For Cd3HgTe4 (Cm), we vary the thickness of a film with (010) faces and calculate the minimum direct gap with PBEsol in GPAW until it meets 2.08 eV, within 0.04 eV. The available runs cover 4.6, 6.9, 9.2 and 11.5 Å and no other settings.

Starting at 11.5 Å, the calculation gives 1.21 eV.

An extreme setting gives the first value, and that value is too low. The search therefore continues on the one remaining side with 6.9 Å, which returns 1.63 eV.

Continuing in the same direction, we run at 4.6 Å, which returns 2.06 eV.

With the result inside the tolerance around the target of 2.08 eV, the search finishes after three runs.